This search runs through 11 crystals of space group Pmm2 that contain phosphorus, one calculation at a time, until one has a maximum zone-centre phonon frequency without LO shift of 285.0 cm⁻¹, within 10.0 cm⁻¹. All calculations use PBEsol in the unnamed code.

The starting point is the bulk modulus of each candidate, which earlier calculations have already supplied:

| candidate | bulk modulus (GPa) |
|---|---|
| GaInAsP | 67.9 |
| GaIn5BiP5 | 61.1 |
| AlGaPN | 121.5 |
| InBAsP | 89.6 |
| In6Sb3AsP2 | 51.3 |
| Al6Sb5P | 57.6 |
| In6Sb5P | 45.5 |
| Ga6Sb5P | 54.2 |
| AlGa3Bi3P | 49.5 |
| AlTlAsP | 63.4 |
| Al2In4AsP5 | 71.0 |

The choice of candidates is guided by what earlier results show for crystals of space group Pmm2 that contain phosphorus: a higher bulk modulus usually comes with a higher maximum zone-centre phonon frequency without LO shift.

Starting with AlGa3Bi3P, we find a maximum zone-centre phonon frequency without LO shift of 344.1 cm⁻¹.

The result is above the target. Turning to a crystal with a lower bulk modulus, we pick In6Sb5P (45.5 GPa) and get 292.8 cm⁻¹.

The target of 285.0 cm⁻¹ has now been reached closely enough, and this crystal ends the search after two runs.